# Searching crystals of space group Cmc2_1 for a target band gap

Among 8 crystals of space group Cmc2_1, one with a band gap of 3.31 eV, within 0.10 eV, was searched for by calculating candidates one by one with LDA in Quantum ESPRESSO 7.5.

Values of the mean nearest-neighbour distance from earlier calculations are available for all candidates and are collected in the table below.

| candidate | mean nearest-neighbour distance (Å) |
|---|---|
| Ti2N2O | 1.83 |
| Al2InN3 | 1.92 |
| Si2N2O | 1.66 |
| AlB2N3 | 1.62 |
| Al2GaN3 | 1.89 |
| MgTiSnO5 | 1.93 |
| MgZn2O3 | 1.95 |
| LiSi2N3 | 1.76 |

For crystals of space group Cmc2_1, earlier results indicate that the band gap is mostly smaller where the mean nearest-neighbour distance is larger. This served as a guide in the search.

We began with MgZn2O3, whose band gap comes out as 1.73 eV.

Next, LiSi2N3 was chosen for its smaller mean nearest-neighbour distance of 1.76 Å, since the previous value was too low. It yields 4.97 eV.

Assuming a linear relation between the last two points, the target corresponds to a mean nearest-neighbour distance of roughly 1.86 Å. Among the candidates left, Al2GaN3 is closest at 1.89 Å, and it yields 3.59 eV.

Following the linear estimate of about 1.92 Å for the mean nearest-neighbour distance, the next candidate was Al2InN3 (1.92 Å), which yields 2.41 eV.

With the results in hand and the search rule applied, the wanted crystal is expected to have a mean nearest-neighbour distance between 1.89 Å and 1.92 Å. Among the candidates not yet tried, none lies in that range, and the search therefore ends here. The closest value was found for Al2GaN3, namely 3.59 eV.